Setting the mean nearest-neighbour distance of B3SbAs2 (P3m1) by varying the strain along [0001] under uniaxial stress

Which strain along [0001] under uniaxial stress gives B3SbAs2 (P3m1) a mean nearest-neighbour distance of 2.069 Å, allowing 0.001 Å? The answer comes from calculations with PBEsol, run in VASP. Runs can only be done at -2.4, -1.6, -0.8 and 0 %. Nothing in between is available.

The search begins at 0 %, with a result of 2.091 Å. The value so far is too high. Since stretching a crystal usually moves its atoms apart, the next run moves to -0.8 %, which gives 2.083 Å. A straight line through the two latest runs crosses the target at about -2.20 %. The run at -2.4 %, nearest to this, gives 2.069 Å. That is close enough to the target of 2.069 Å, so the search stops here after three runs.